GeSnSe2 (Pmn2_1): setting the volume per atom by means of the biaxial strain in the (010) plane

The question is at which biaxial strain in the (010) plane the volume per atom of GeSnSe2 (Pmn2_1) reaches 24.977 Å³, within 0.050 Å³. Calculations with rev-vdW-DF2 in VASP provide the answer. Only the settings -0.8, 0, +0.8 and +1.6 % can be examined, as the runs are restricted to these values.

The value obtained at 0 %, the starting point, is 25.318 Å³. It is known that stretching a crystal usually gives it more volume. As the result so far was too high, the search continued with -0.8 %, yielding 25.005 Å³. This lies within the tolerance, and the search ended there.